Tuning the band gap of SrGaSiH (P3m1) through the biaxial strain in the (0001) plane

We want the band gap of SrGaSiH (P3m1) to equal 0.28 eV, within 0.01 eV. The setting we vary is the biaxial strain in the (0001) plane. Each run is a PBEsol calculation in Quantum ESPRESSO 7.5. Only the following settings can be chosen for a run: -2, -1, 0, +1 and +2 %.

At +2 %, the first calculation yields 0.17 eV.

A result that is too low at the outermost setting leaves only one direction open. The subsequent run therefore used +1 %, for which the value was 0.21 eV.

Let us use a straight line through the last two results. It suggests about -0.8 %. The closest setting we can run is -1 %. The result there is 0.35 eV.

A linear estimate from the last two runs points to about 0.0 %. We cannot use that exact value. The closest setting is 0 %, and it gives 0.28 eV.

That is what we wanted. The target of 0.28 eV is reached within the tolerance, and the search ends after four runs.